Strain along [100] under uniaxial stress as a means to set the uniaxial stress of Si2N2O (Cmc2_1)

Using CP2K 2026.2 with PBE, we search for the strain along [100] under uniaxial stress that brings the uniaxial stress of Si2N2O (Cmc2_1) to −2.4 GPa within 0.5 GPa. Calculations are available only at -2, -1, +1 and +2 %.

Starting at +2 % gives 5.3 GPa. The value is too high. Since more stretching needs more tensile stress, the next setting is +1 %, which gives 2.6 GPa. The linear estimate is about −0.9 %. Its nearest available setting, −1 %, returns −2.7 GPa. The result lies within tolerance, so the search stops after three runs.